We are looking among 9 crystals of two elements for one with a transverse speed of sound of 2.7 km/s, give or take 0.1 km/s. Each candidate is calculated separately with LDA in Quantum ESPRESSO 7.5.

Earlier calculations provide the volume per atom for every candidate, listed in the following table.

| candidate | structure | volume per atom (Å³) |
|---|---|---|
| AgCl | rock salt | 19.140 |
| CaO | rock salt | 13.057 |
| SrF2 | fluorite | 15.138 |
| AlCo | CsCl type | 10.907 |
| GaN | zinc blende | 11.079 |
| Na2Te | antifluorite | 30.048 |
| AgBr | rock salt | 21.801 |
| LaP | rock salt | 26.178 |
| ZnTe | zinc blende | 26.974 |

Earlier results for crystals of two elements show that those with a larger volume per atom mostly have a lower transverse speed of sound. We use this to choose the next candidate.

The first calculation, for AlCo, gives a transverse speed of sound of 4.4 km/s. That is too high, so the next pick has a larger volume per atom: AgCl, at 19.140 Å³. It gives 1.2 km/s. Fit a straight line to the last two results and the target falls at a volume per atom of roughly 15.281 Å³. We take SrF2, with 15.138 Å³, and get 2.9 km/s. After three runs, the picture is this: the rule points to a volume per atom somewhere from 15.138 Å³ to 19.140 Å³, and we have no untried candidate inside that range. The nearest result came from SrF2, with 2.9 km/s.